# Finding a target elastic constant C11 among crystals that contain phosphorus

Which of 14 crystals that contain phosphorus has an elastic constant C11 of 178.47 GPa, within 10.00 GPa? We calculate the elastic constant C11 with PET-OMAD-S in UPET, one candidate at a time.

The table below lists the mean nearest-neighbour distance of every candidate, taken from earlier calculations.

```
candidate  structure  mean nearest-neighbour distance (Å)
Ti2PN           R-3m                                2.209
Ga2AsP          P3m1                                2.382
Ba2PCl          R-3m                                3.196
Nb2BiPS4       P-3m1                                2.474
Zr3Si3P8         P-6                                2.359
AlGaIn4P6       P3m1                                2.462
Li6AsP        P4/mmm                                2.684
AlB2SbP2        P3m1                                2.110
CdRuAsP          R3m                                2.327
AlBSbP           R3m                                2.140
Mg6AsP3         R-3m                                2.590
GaMo6P          Pm-3                                2.488
AlGaPN         P-6m2                                2.228
Sc2Zn2P2C      P-6m2                                2.232
```

Earlier results for crystals that contain phosphorus show that those with a larger mean nearest-neighbour distance mostly have a lower elastic constant C11, and this guides the choice of the next candidate. A first calculation for CdRuAsP yields 112.57 GPa. The value falls short, so the search moves to a smaller mean nearest-neighbour distance. AlBSbP, at 2.140 Å, returns 163.21 GPa. Since the value is too low, we choose AlB2SbP2, with a smaller mean nearest-neighbour distance of 2.110 Å. The calculation gives 184.53 GPa. This value meets the target of 178.47 GPa, so the search has found its crystal.